Finding the biaxial strain in the (001) plane that gives a target volume per atom for Au (fcc)

Calculations with PBEsol in GPAW were used to find the biaxial strain in the (001) plane at which the volume per atom of Au (fcc) is 17.216 Å³, within 0.006 Å³. There are no runs outside -2.25, -1.5, -0.75 and 0 %, so intermediate settings cannot be checked.

Starting at 0 % gives 17.286 Å³. The last value is too high, and stretching a crystal usually gives it more volume. The next setting is therefore −1.5 %, with a result of 17.214 Å³.

That is within the tolerance of the target, so the search stops here after two runs. Interpolated between the runs, 17.216 Å³ exactly corresponds to about −1.458 %.